This search covers 11 crystals that contain aluminium. We seek an elastic constant C33 of 119 GPa within 10 GPa. Each candidate is calculated in turn with PBEsol in CP2K.

Known values of volume per atom from earlier calculations:

| candidate | volume per atom (Å³) |
|---|---|
| SrAlSn (P-6m2) | 29.40 |
| HfAlTlP2 (P-4m2) | 24.89 |
| SrAlGeH (P3m1) | 19.41 |
| Al2SbP (R3m) | 25.13 |
| Al2BiP (R3m) | 26.28 |
| LiAlCd2Se4 (I-42m) | 25.98 |
| ScAlAs2 (P4/mmm) | 19.66 |
| ScAlN2 (P4/mmm) | 10.00 |
| GaAlSb2 (R3m) | 29.81 |
| Al2CoRu (P4/mmm) | 12.43 |
| Al2NiRu (P4/mmm) | 12.66 |

Among crystals that contain aluminium, those with a larger volume per atom mostly have a lower elastic constant C33, according to earlier results. The search uses this trend.

We start with ScAlN2. It gives 399 GPa. Since the value is too high, we try Al2SbP. Its volume per atom of 25.13 Å³ is larger. The result is 128 GPa. This crystal is the one sought, and the search stops.